Target: a mean nearest-neighbour distance of 2.634 Å, within 0.030 Å. The candidates are 10 crystals of space group Cc. We run PET-OMat-S calculations in UPET, one crystal after another.

The mean atomic mass is already known for every candidate. It is listed below.

```
candidate  mean atomic mass (u)
BaSeS                     82.79
Cd3TeSeS                  95.98
Ga3As2P                   65.00
In2SbAs                  106.58
MgMnZnN3                  31.11
AlGa2N3                   34.74
Nb3AsP2                   69.26
BaLiB3S6                  33.55
Na3BSe2S                  38.54
InSbTe3                  123.88
```

In earlier results for crystals of space group Cc, candidates whose mean atomic mass is higher mostly have a mean nearest-neighbour distance that is larger. We rely on this when choosing.

For BaLiB3S6, the first candidate, we get 1.992 Å. Too low. We move to a higher mean atomic mass and try Cd3TeSeS (95.98 u). The result is 2.644 Å. This crystal meets the target of 2.634 Å within the tolerance. We stop here, after two runs.